At which biaxial strain in the (001) plane does the mean nearest-neighbour distance of MgZnTeSe (Pmm2) reach 2.5877 Å, within 0.0006 Å? We answer this with WC calculations in SIESTA 5.4.2. The search is limited to 0, +0.5, +1 and +1.5 %. Runs at other settings are not possible.

A first calculation at 0 % returns 2.5763 Å. Because stretching a crystal usually moves its atoms apart, a result that is too low calls for a move toward +0.5 %. That run gives 2.5800 Å. The linear estimate is about +1.54 %. We use +1.5 %, the nearest setting, and obtain 2.5875 Å. The run at +1.5 % gives 2.5875 Å, which meets the target of 2.5877 Å. In all, three runs were needed.